Which of 16 films with (110) faces that contain selenium comes to an electron affinity of 1.9 eV, give or take 0.1 eV? To find out, PBEsol calculations in VASP 6.6.1 are run for one candidate at a time. Earlier calculations give the band gap of each candidate, as listed in the table below.

| candidate | crystal structure | film | band gap (eV) |
|---|---|---|---|
| Hf3Sn3Se2S10(110) | – | 8 Å, Se at the surface | 0.7 |
| Pb4TeSe2S(110) | P4mm | 6.1 Å | 1.0 |
| KNaSe(110) | half-Heusler | 10.3 Å | 1.9 |
| SrMgSe2(110) | P4/mmm | 8.9 Å | 0.9 |
| Cs2Pt3Se2S2(110) | Fmm2 | 5.6 Å | 0.3 |
| Rb2Se3(110) | Cmc2_1 | 6.2 Å | 1.3 |
| Hg5Se2S3(110) | – | 10 Å, Se at the surface | 0.4 |
| SnSe(110) | rock salt | 8.4 Å | 0.6 |
| SnSeS(110) | Imma | 8.0 Å | 0.7 |
| InCuSe2(110) | I-42d | 12.2 Å | 0.5 |
| ScCuSe2(110) | I-42d | 6.0 Å | 1.2 |
| Pb5TeSe4(110) | C2/m | 8.2 Å | 0.9 |
| Hg5Te3Se2(110) | – | 12 Å, Se at the surface | 0.2 |
| Pb3TeSe2(110) | I4/mmm | 9.3 Å | 0.5 |
| Hg2TeSe(110) | Pmc2_1 | 3.9 Å | 0.9 |
| Pb5Se4S(110) | I4/mmm | 6.1 Å | 1.2 |

The choice is guided by earlier results for films with (110) faces that contain selenium, in which the electron affinity mostly falls as the band gap rises.

The crystal Pb5TeSe4(110) comes first, and its electron affinity turns out to be 3.8 eV. That is too high, so a crystal with a larger band gap is chosen next: KNaSe(110), whose band gap is 1.9 eV. It gives 1.9 eV. This meets the target of 1.9 eV within the tolerance, so this crystal is the match, after two runs.